I searched for the biaxial strain in the (0001) plane that gives Ga3InO6 (R3) a volume per atom of 10.85 Å³, accepting a deviation of 0.02 Å³. All runs used PET-OMat-S with UPET 0.3.1. Calculations can only be run at the following settings: -1.2, 0, +1.2 and +2.4 %.

At +1.2 %, the calculation gives 11.00 Å³. Because stretching a crystal usually gives it more volume, and the current value is too high, the appropriate next step is 0 %. The run there gives 10.84 Å³. With the result inside the tolerance, the search stops at this point.